## Finding the right share of Se replaced by S for a chosen mean nearest-neighbour distance in WSe2 (P6_3/mmc)

At which share of Se replaced by S does the mean nearest-neighbour distance of WSe2 (P6_3/mmc) reach 2.4791 Å, within 0.0100 Å? Calculations with r2SCAN+D3(BJ) in VASP can answer this. Runs were possible at a fixed set of settings only. These were 0, 12.5, 50, 87.5 and 100 %.

At 100 %, the calculation gives 2.4051 Å.
The search began at an extreme setting. The result came out too low. Only settings on one side can raise it, so 87.5 % is next. The new value is 2.4141 Å.
That step went the right way but not far enough. So we go on to 12.5 %. It gives 2.4984 Å.
One result is above the target and the other below, at 12.5 % and 87.5 %. A run at 50 %, in between, gives 2.4438 Å.
The search ends without a match. The target of 2.4791 Å lies between the results for 12.5 % and 50 %, two neighbouring settings. Neither result is within the tolerance. The closest is 12.5 %, with 2.4984 Å. A straight line between the two results reaches the target at about 26 %.